### Setting the mean nearest-neighbour distance of ZrSiTe (P4/nmm) by biaxial strain in the (100) plane

Which biaxial strain in the (100) plane gives ZrSiTe (P4/nmm) a mean nearest-neighbour distance of 2.7743 Å? A deviation of up to 0.0005 Å is accepted. The mean nearest-neighbour distance is calculated with PBE+D3(BJ) in VASP 6.6.1. The available settings are -0.5, 0, +0.5 and +1 %. No others can be computed.

A first calculation at +0.5 % gives 2.7768 Å. Current value: too high. Because stretching a crystal usually moves its atoms apart, we move to −0.5 %. Result: 2.7692 Å. Assuming a straight line through the last two runs, the target falls at about +0.17 %. The nearest setting, 0 %, gives 2.7741 Å. The target is met at 0 %, with 2.7741 Å. That took three runs in total.